We searched 13 crystals of two elements for one with a mean nearest-neighbour distance of 2.213 Å, within 0.030 Å. Each candidate was calculated in turn with RPBE in SIESTA. The known mean atomic mass of every candidate is listed below.

```
candidate	mean atomic mass (u)
BP (wurtzite)	20.9
HfN (zinc blende)	96.2
Nb2Ru3 (R-3m)	97.8
FePt (CsCl type)	125.5
PtSi (Pnma)	111.6
AlNi (CsCl type)	42.8
MgSe (zinc blende)	51.6
Si3Sn (R3m)	50.7
SnO2 (P6_222)	50.2
NbO2 (P4_2/mnm)	41.6
GeO2 (rutile)	34.9
ZrO2 (P4_2/mnm)	41.1
Co2Si (antifluorite)	48.7
```

Earlier results for crystals of two elements show that those with a higher mean atomic mass mostly have a larger mean nearest-neighbour distance. We used this to guide the choice.

1. SnO2 was calculated first. It gives 1.995 Å.
2. To raise the result, we chose Nb2Ru3, whose mean atomic mass is higher (97.8 u). This gives 2.770 Å.
3. A straight line through the last two results puts the target at a mean atomic mass of about 63.6 u. Of the remaining candidates, MgSe comes nearest (51.6 u). It gives 2.637 Å.
4. The result exceeds the target. Si3Sn, with its lower mean atomic mass of 50.7 u, gives 2.453 Å.

The search ended without a match. From the results so far and the search rule, the wanted crystal should have a mean atomic mass between 50.2 u and 50.7 u. None of the untried candidates lies in this range. The closest result was that of SnO2, with 1.995 Å.